At which thickness of a film with (110) faces does AlN (rock salt) have an ionisation energy of 4.440 eV, within 0.010 eV? To be answered by r2SCAN calculations in GPAW 26.7.0. Runs are available only at 4.3, 10, 15.7 and 21.5 Å.

The first calculation, at 10 Å, gives 4.719 eV.

Value too high. Probe at 4.3 Å to find the direction: 4.445 eV. That meets the tolerance. No further runs needed.